### Pressure needed for a given volume per atom in MgCuPCl (Pmm2)

We search for the pressure that brings the volume per atom of MgCuPCl (Pmm2) to 21.82 Å³. The tolerance is 0.20 Å³. All runs use PBE in VASP. Calculations can be done for 0, 1.5, 3 and 6 GPa and for no other setting.

At 0 GPa, the first run yields 22.82 Å³. The value so far is too high. We know that pressure lowers the volume per atom. This points to 1.5 GPa as the next setting. It gives 21.70 Å³. The tolerance is met, so the search ends. It took two runs in total. Between the runs, the interpolated setting for exactly 21.82 Å³ is about 1.34 GPa.